The minimum direct gap of 12 crystals that contain nitrogen is not yet known. One with 3.914 eV, within 0.100 eV, is wanted. They are calculated one at a time with PBE in FLEUR MaX-R8.1. The structures were not relaxed with the method used here. They were relaxed with PBEsol first.

The mean atomic mass of each candidate is already known:

| candidate | structure | mean atomic mass (u) |
|---|---|---|
| Sc2GaIn3N6 | Cm | 49 |
| YSc2InN4 | I4/mmm | 44 |
| Al5InN6 | P3m1 | 28 |
| Zr2N2O | I4/mmm | 45 |
| Sr2ZrHfN4 | C2/m | 63 |
| Y2Sc2InN5 | R3m | 45 |
| ScAlGa2N4 | P-42m | 33 |
| Mg2CdN2 | P-3m1 | 38 |
| Si3Ge3N8 | R-3m | 30 |
| Al2BN3 | P-3m1 | 18 |
| Al2GaN3 | I-4m2 | 28 |
| Sc2AlInN4 | I4/mmm | 36 |

For crystals that contain nitrogen, earlier results link mean atomic mass and minimum direct gap. A higher mean atomic mass usually comes with a smaller minimum direct gap. The next candidate is chosen on this basis.

1. First comes Mg2CdN2, with a minimum direct gap of 0.868 eV.
2. That is too low. The next candidate has a lower mean atomic mass. It is Al2BN3, at 18 u, and it gives 3.974 eV.

This is the crystal that was sought. The search ends.